To find a density of 8.1 g/cm³ within 0.1 g/cm³ among 15 crystals that contain selenium, the candidates are calculated one by one with LDA in CP2K. For all candidates, the mean atomic mass is already available, as listed below.

| candidate | mean atomic mass (u) |
|---|---|
| TiMoSe4 (P-6m2) | 77 |
| BiSbSe3 (Cc) | 114 |
| MgZnHg6Se2S6 (Cm) | 103 |
| Zn3CdSe8 (R-3) | 78 |
| Pb3Se2S (Immm) | 135 |
| Hg2SeS (P3m1) | 128 |
| ZnHg5SeS5 (P2) | 109 |
| Y2CdSe4 (P3m1) | 87 |
| ScSe (P-3m1) | 62 |
| CdSnTeSe (Pm) | 109 |
| InTlSe3 (R3m) | 111 |
| Hg5Te4Se (I-4m2) | 159 |
| Cd3HgSe4 (P-43m) | 107 |
| Mg2Zn3Se5 (R3m) | 64 |
| MgZnSe2 (Pmc2_1) | 62 |

For crystals that contain selenium, earlier results indicate that the mean atomic mass and the density mostly rise together: a higher mean atomic mass tends to accompany a higher density. The choice of candidates follows this.

The search starts with ZnHg5SeS5, whose density comes out as 7.5 g/cm³.

Because the result is too low, Hg2SeS is calculated next. Its mean atomic mass of 128 u is higher, and it yields 8.0 g/cm³.

This crystal fulfils the condition, which concludes the search.